### Search for a specified bulk modulus among crystals that contain lithium

Calculations with SevenNet-0 in SevenNet 0.13.0 are used to search 10 crystals that contain lithium for a bulk modulus of 36.2 GPa, within 2.0 GPa. One candidate is calculated at a time. For each candidate, the volume per atom is already known from previous calculations and is listed below.

```
candidate       structure  volume per atom (Å³)
Li3As               Fm-3m                  14.3
Li3LaAsP             P3m1                  18.8
Li2Ga2TeS3             C2                  22.6
NaLiSc2F8            P2/m                  12.2
Li2CuAuO2            Fmmm                  12.5
Li2MgAg              Pmma                  18.1
Li2Ta3NbAg2O12         R3                  12.0
Li2ZnSnS4             I-4                  21.9
Li8TiGeO8            Amm2                  10.1
Li3LaBiP             P3m1                  21.3
```

For crystals that contain lithium, earlier results indicate that the bulk modulus is mostly lower where the volume per atom is larger. This trend is used to select the next candidate.

The first candidate is Li2CuAuO2, whose bulk modulus comes out as 67.2 GPa.

With the result too high, a candidate with a larger volume per atom is selected, namely Li3LaAsP at 18.8 Å³. It yields 58.1 GPa.

Since the result exceeds the target, the next candidate should have a larger volume per atom. This is Li2ZnSnS4 (21.9 Å³), which gives 36.0 GPa.

This is the crystal that was sought, and the search ends.